Which of 12 crystals of four elements has a Debye temperature of 473.31 K, to within 20.00 K? We calculate the Debye temperature with PET-OMAD-S+D3(BJ) in UPET 0.3.1, one candidate at a time.

We already have the volume per atom for each candidate from previous calculations:

| candidate | volume per atom (Å³) |
|---|---|
| ScGa2In3P6 (Cm) | 22.94 |
| Ga4In4AsP7 (Pm) | 22.30 |
| Ti2Pt2SiGe (P-4m2) | 16.44 |
| Al3GaB2N6 (Cm) | 8.82 |
| Al5SbAs2P2 (I-4m2) | 22.34 |
| Zn5TeSeS3 (Imm2) | 20.79 |
| YScAl2N4 (R-3m) | 10.22 |
| Mg4SiSn3N8 (P3m1) | 12.85 |
| LiGaSeS (P2/m) | 16.80 |
| Mg2Cd2Te3Se (Fmm2) | 30.80 |
| Al2GaInSb4 (P1) | 29.23 |
| Y3Sc2InN6 (P-3m1) | 12.61 |

In earlier results for crystals of four elements, candidates with a larger volume per atom have mostly had a lower Debye temperature, which points the search in a useful direction. Our first choice is Y3Sc2InN6. Its Debye temperature is 626.26 K. Too high. The next candidate, LiGaSeS, has a larger volume per atom (16.80 Å³) and gives 335.64 K. A linear estimate based on the last two results suggests a volume per atom of about 14.82 Å³. We therefore calculate Ti2Pt2SiGe, whose volume per atom of 16.44 Å³ is the nearest remaining, and find 343.09 K. The value is below the target, so we turn to a crystal with a smaller volume per atom. For Mg4SiSn3N8, at 12.85 Å³, the result is 471.25 K. The search is therefore over: this crystal meets the requirement.